### Locating a desired maximum atomic spin moment among crystals that contain platinum

Among 8 crystals that contain platinum, one with a maximum atomic spin moment of 3.1 μB, within 0.2 μB, was sought by calculating candidates in sequence with PySCF and PBEsol. For each candidate, the density of states near the Fermi level was already available from earlier calculations. These values are as follows.

```
candidate     structure  DOS within 0.2 eV of the Fermi level (states/eV per atom)
Cr3PtTe3Se         P3m1                                                       0.56
CoPt             P4/mmm                                                       1.07
Ni3Pt        Cu3Au type                                                       1.54
GdPt2       cubic Laves                                                       0.44
GdPt3        Cu3Au type                                                       0.66
CoPt          CsCl type                                                       1.60
FeCoNiPt           Pmmm                                                       0.73
FePt          CsCl type                                                       1.34
```

Earlier results show a tendency among crystals that contain platinum: a higher density of states near the Fermi level mostly goes with a smaller maximum atomic spin moment. This served as a guide for the choice.

I began with Ni3Pt, which gave 0.7 μB.

To bring the value up, I chose CoPt (P4/mmm), whose density of states near the Fermi level is lower at 1.07 states/eV per atom. Its result was 1.9 μB.

From the last two results, a linear estimate pointed to a density of states near the Fermi level of about 0.60 states/eV per atom. Among the remaining candidates, Cr3PtTe3Se was closest, with 0.56 states/eV per atom, and its result was 3.8 μB.

I estimated the required density of states near the Fermi level at about 0.75 states/eV per atom with a straight line through the last two points. FeCoNiPt, at 0.73 states/eV per atom, was the closest match left and gave 3.0 μB.

Its value matches the target of 3.1 μB within the tolerance, so this is the crystal I was looking for.